The task is to find the pressure that brings the Drude plasma energy of W (bcc) to 7.991 eV. A deviation of up to 0.020 eV is accepted. We use PBEsol in Quantum ESPRESSO. We can compute results at 0, 5, 10 and 15 GPa, and at no other setting.

The first run, at 0 GPa, gives 7.806 eV.

The search started from an extreme setting. That run gave a value that was too low. All remaining settings therefore lie on one side. The next choice was 10 GPa, which gave 8.143 eV.

A straight line through the last two runs reaches the target at about 5.5 GPa. The nearest available setting is 5 GPa. It gives 7.978 eV.

The search ends here. The setting 5 GPa gives 7.978 eV, which meets the target.